In this exercise we look for the pressure at which Ba2SrO3 (Cmcm) has a lattice parameter a of 11.05 Å, within 0.01 Å. The calculations are done with HSE06 in the unnamed plane-wave code. The setting cannot be varied freely here, because results can be obtained at 0, 1.5, 3, 4.5 and 6 GPa and at no other values.

A first calculation at 0 GPa yields 11.19 Å.

So far the value is too high. Since pressure usually shortens the lattice parameters, the next setting should lie on the side that corrects this, and we therefore try 3 GPa, which gives 11.05 Å. The result lies within the tolerance, and the search for 11.05 Å is complete after two runs.